# Search for the share of Zr replaced by Hf that gives ZrC (rock salt) a target transverse speed of sound

The question is at which share of Zr replaced by Hf the transverse speed of sound of ZrC (rock salt) reaches 3.916 km/s, within 0.050 km/s. Calculations with PET-OMAD-S in UPET 0.3.1 answer it. The set of accessible settings is limited to 0, 25, 50, 75 and 100 %.

The search starts at 75 %. The result is 3.674 km/s. The value is too low. A single run cannot show the direction. So a second run is made at 25 %, giving 4.169 km/s.

A linear estimate from the last two runs gives about 51 %. The closest setting available is 50 %. The run there gives 3.884 km/s. This value is within the tolerance around the target of 3.916 km/s. The search is complete after three runs.